The task: find the pressure at which the lattice parameter a of Ta2Pb2O7 (Fd-3m) comes to 10.568 Å, within 0.010 Å. The runs use AM05 in VASP. Only a limited set of settings is available. It consists of 0, 3, 6 and 12 GPa.

The search begins at 0 GPa, with a result of 10.695 Å. Our value is too high. Because pressure usually shortens the lattice parameters, the search moves toward 3 GPa. That run gives 10.632 Å. Next comes a linear estimate. The last two runs point to about 6.0 GPa. At 6 GPa, the closest setting, the result is 10.574 Å. It meets the tolerance. In total the search took three runs.